This search looks for the strain along [11-20] under uniaxial stress that brings the uniaxial stress of YAuO2 (P6_3/mmc) to −2.1 GPa, to within 0.4 GPa, using PBEsol in VASP 6.6.1. Because runs can only be performed at -3, -1.5, +1.5 and +3 %, the question comes down to choosing among these settings.

Starting at −3 %, the calculation returns −4.2 GPa.

It is known that more stretching needs more tensile stress. Since the value found so far is too low, the search shifts accordingly to −1.5 %, where the result is −2.1 GPa.

The result sits close enough to the target to count as a hit, and the search finishes after two runs.